## Target band gap in crystals that contain selenium

Among 11 crystals that contain selenium, the target is a band gap of 0.16 eV to within 0.02 eV. Calculations use rev-vdW-DF2 in CP2K and treat one candidate at a time. The structures had been relaxed with r2SCAN before these calculations. The mean atomic mass of each candidate is known in advance:

| candidate | mean atomic mass (u) |
|---|---|
| Hg3Te2Se (P3m1) | 156 |
| Ag2Se (Cmce) | 98 |
| RuPSe (P2_1/c) | 70 |
| Cd3Te2Se (P3m1) | 112 |
| Zn3Te2Se (P3m1) | 88 |
| AlGaSe3 (C2/m) | 67 |
| ZnHgSeS (P3m1) | 94 |
| ZnAu2SnSe4 (I-42m) | 112 |
| Zn2Hg2TeSe2S (P3m1) | 106 |
| ZnGePbSe4 (I-4) | 94 |
| TaCu3Se4 (P-43m) | 86 |

For crystals that contain selenium, earlier results indicate that the band gap is mostly smaller where the mean atomic mass is higher. The choice of candidates follows this trend.

1. The first candidate is ZnGePbSe4, with a band gap of 0.61 eV.
2. Since the value is above the target, the next candidate has a higher mean atomic mass: Cd3Te2Se at 112 u, giving 0.16 eV.

This value matches the target of 0.16 eV within the tolerance, so the search ends with this crystal.